Using PBE in CP2K 2026.2, the minimum direct gap of 11 crystals that contain silicon is calculated one candidate at a time until one lies within 0.1 eV of 3.2 eV. The crystal structures were relaxed beforehand with PBEsol.

The following table lists the mean atomic mass of each candidate, which is already available.

```
candidate           mean atomic mass (u)
ZrSiN2O (Cc)                        32.7
Ba6SiSnO10 (I-42m)                  62.8
SiGeSn2O8 (Cmm2)                    38.8
Si2CO6 (C222)                       18.2
VCoNiSi3 (R3m)                      42.1
Zn2SiGeN4 (Pc)                      35.9
Si4GeC5 (P3m1)                      24.5
Si3SnO8 (Fmm2)                      27.6
SiGe4 (Imma)                        63.7
ZrSi3O8 (Cmmm)                      25.3
Si9Ge (Imm2)                        32.5
```

For crystals that contain silicon, earlier results indicate that the minimum direct gap is mostly smaller where the mean atomic mass is higher. The choice of candidates follows this.

Starting with SiGe4, the result is 0.3 eV.

The result falls short of the target. The next candidate therefore has a lower mean atomic mass: SiGeSn2O8 (38.8 u), which gives 1.3 eV.

Being below the target, this calls for a lower mean atomic mass. Si4GeC5, at 24.5 u, gives 3.1 eV.

With a result inside the tolerance, this is the crystal sought, found after three runs.